The question here is which of 15 crystals of space group C2 has an effective hole mass of 0.38 mₑ, within 0.09 mₑ. The effective hole mass is calculated with r2SCAN in GPAW 26.7.0, one candidate at a time.

The minimum direct gap of each candidate is known from earlier calculations and is listed below.

| candidate | minimum direct gap (eV) |
|---|---|
| Cs2AlGaS4 | 3.76 |
| Zn2Ge2AsP3 | 1.52 |
| Si8Ge7C | 0.65 |
| YInSi2O7 | 4.40 |
| LuYSi2O7 | 5.39 |
| K2Hg3Ge2S8 | 2.44 |
| Ge3SnO7 | 2.49 |
| Zr3Si3N8 | 1.95 |
| AlGaCu2Se2S2 | 1.30 |
| AlInCdTe2S2 | 1.59 |
| LuYTa2O8 | 4.73 |
| Al3GaOs2 | 1.09 |
| Al2Ga3Sb5 | 1.05 |
| GeC3O8 | 5.11 |
| Ta2Pb3O8 | 3.59 |

The choice is guided by what earlier results show for crystals of space group C2: where the minimum direct gap is larger, the effective hole mass is mostly larger as well.

For the first candidate, Cs2AlGaS4, the effective hole mass comes out as 2.07 mₑ. The result lies above the target, so the search moves to a smaller minimum direct gap. Si8Ge7C, at 0.65 eV, gives 0.22 mₑ. Drawing a straight line through the last two results, we expect the target near a minimum direct gap of 0.92 eV. Al2Ga3Sb5, with 1.05 eV, is the nearest remaining candidate and gives 0.13 mₑ. With Al2Ga3Sb5 the value moved the wrong way, despite its minimum direct gap. Other factors matter too, and the search goes on. Since the value falls short of the target, Zn2Ge2AsP3 was taken next because of its larger minimum direct gap of 1.52 eV. The result is 0.21 mₑ. A linear estimate from the last two results points to a minimum direct gap of about 2.52 eV. The closest candidate left is Ge3SnO7, at 2.49 eV. It gives 1.92 mₑ. A straight line through the last two results puts the target at a minimum direct gap of about 1.62 eV. Of the remaining candidates, AlInCdTe2S2 comes nearest (1.59 eV), and it gives 0.40 mₑ. This is the crystal we were looking for, and the search ends here.